The question here is the biaxial strain in the (111) plane at which Ga8AsP7 (F-43m) attains a band gap of 0.88 eV, within 0.02 eV, and it is answered by calculations with LDA in VASP. Prior to the calculations, PBE was used to relax the crystal structures. Runs could be performed at 0, +0.75, +1.5 and +2.25 % and at no other settings.

The first run, at 0 %, gives 1.16 eV.

With the first run placed at the extreme end of the range and its result too high, the search could only move in one direction. +1.5 % was therefore tried next, giving 0.89 eV.

That result is within the tolerance, and no further runs were needed.